The aim is to find the biaxial strain in the (001) plane at which Zn2Si (antifluorite) has a mean nearest-neighbour distance of 2.5040 Å, to within 0.0010 Å. Calculations were performed with OFR2 using VASP. Results exist for the settings -2, -1, 0, +1 and +2 % only. Intermediate settings were not computed.

The search begins at 0 %, where the result is 2.5171 Å. As stretching a crystal usually moves its atoms apart, and the value obtained so far was too high, the search continued with -2 %. The result was 2.5040 Å. This is within the tolerance, and the search ends here.